**MgTe (wurtzite): adjusting the share of Mg replaced by Zn to reach a given mean nearest-neighbour distance**

In this exercise we ask at which share of Mg replaced by Zn the mean nearest-neighbour distance of MgTe (wurtzite) reaches 2.644 Å, within 0.008 Å. We answer the question with PET-MAD-S 1.6 calculations in UPET 0.3.1. Only 0, 25, 62.5, 75 and 100 % are available as settings for the runs, and any answer must be chosen from among them.

Our first run is at 25 %, and it comes out at 2.706 Å. Because the result is too high and a single run says nothing about the direction, we add a run at 62.5 %. The result is 2.674 Å. Fitting a straight line through the last two runs, we expect the target at about 98 %, so the next run is at 100 %, the nearest possible setting. It gives 2.646 Å. This lies within the tolerance of the target, so the search ends here.